### Finding the thickness of a film with (11-20) faces that gives AlInO3 (R3m) a desired mean nearest-neighbour distance

This section seeks the thickness of a film with (11-20) faces at which AlInO3 (R3m) attains a mean nearest-neighbour distance of 1.892 Å, to within 0.001 Å, using r2SCAN as implemented in VASP. Calculations are available only at 6.5, 8.1, 9.7 and 11.4 Å, so the answer can be given only in terms of these settings.

The first setting tried is 8.1 Å, which gives 1.886 Å.
This value is below the target, and to find out which way to proceed a second run is made at 11.4 Å, which gives 1.895 Å.
The target therefore lies between the results at 8.1 Å and 11.4 Å, so the next run is made at 9.7 Å, between the two, and gives 1.892 Å.
No further calculation is required, as this result already lies within the tolerance.